Among 11 films with (11-20) faces, a crystal with a surface energy of 0.37 J/m² (tolerance 0.08 J/m²) is sought. Candidates are calculated one after the other with r2SCAN+rVV10 using the unnamed code.

For each candidate, the mean nearest-neighbour distance from earlier calculations is given in the table below.

| candidate | crystal structure | film | mean nearest-neighbour distance (Å) |
|---|---|---|---|
| MgZn2Te3(11-20) | P3m1 | 4.4 Å | 2.5915 |
| MgZnO2(11-20) | R3m | 4.8 Å | 1.8875 |
| BaNiF6(11-20) | R-3m | 7.3 Å | 1.8910 |
| InCu2Sb(11-20) | P-6m2 | 12.6 Å | 2.5678 |
| SnPb2Se3(11-20) | P-3m1 | 6.4 Å | 2.8879 |
| ZnMoN2(11-20) | P6_3/mmc | 4.3 Å | 1.8860 |
| GaInAs2(11-20) | P3m1 | 10.4 Å | 2.4977 |
| Al3GaP2N2(11-20) | P3m1 | 5.2 Å | 2.0236 |
| SrTa2O6(11-20) | P-31m | 10.6 Å | 1.9717 |
| CaSnO3(11-20) | R-3 | 5.5 Å | 2.0519 |
| WSiC2(11-20) | P3m1 | 4.6 Å | 1.8723 |

Among films with (11-20) faces, those with a larger mean nearest-neighbour distance have mostly been found to have a lower surface energy. The choice is guided accordingly. The search is begun with CaSnO3(11-20), for which 1.42 J/m² is obtained. Too high a value calls for a larger mean nearest-neighbour distance, and GaInAs2(11-20), with 2.4977 Å, is calculated next, yielding 0.61 J/m². A straight line through the last two results puts the target at a mean nearest-neighbour distance of about 2.6298 Å. Of the candidates left, MgZn2Te3(11-20) comes nearest, at 2.5915 Å. It gives 0.37 J/m². The crystal looked for is thus identified, its result matching the target of 0.37 J/m².